Our goal: tune the biaxial strain in the (001) plane until the volume per atom of ZrTi3O8 (Immm) comes to 11.204 Å³, to within 0.040 Å³. Each run is a PET-OMat-S calculation done in UPET. Keep in mind that runs are possible only at -1, 0, +1 and +2 %, and at no other setting.

A first run at 0 % gives 11.283 Å³.

The result is too high. It helps to recall that stretching a crystal usually gives it more volume. Following that, we try −1 %, which gives 11.095 Å³.

We end up with −1 % and 0 %, two neighbouring settings whose results bracket 11.204 Å³ without either falling within the tolerance. The closer one is 0 %, at 11.283 Å³. A straight line between them crosses the target at about −0.4 %.